Among 9 crystals that contain indium, we look for one with a band gap of 0.20 eV within 0.04 eV, calculating candidates one at a time with WC in SIESTA 5.4.2. The structures had been relaxed with PBE before these calculations.

Each candidate's mean atomic mass, already known, is listed in the table.

| candidate | mean atomic mass (u) |
|---|---|
| GaInAsP (P-4m2) | 73 |
| YSc2In2N5 (R3m) | 48 |
| GaIn3O6 (R32) | 51 |
| AlIn2N3 (P-3m1) | 50 |
| Al2Ga2InAs4P (Cm) | 64 |
| Mg2InAgSe4 (Cm) | 73 |
| LiLa2ZnIn2 (P-6m2) | 97 |
| Ga6InSb7 (R3m) | 99 |
| InP (zinc blende) | 73 |

Earlier results for crystals that contain indium show that those with a higher mean atomic mass mostly have a smaller band gap, which guides the choice.

The first candidate, AlIn2N3, gives 0.94 eV. A higher mean atomic mass should lower the result, so GaInAsP (73 u) is calculated next, giving 0.16 eV. This crystal matches the target of 0.20 eV within tolerance and is the one sought, found after two runs.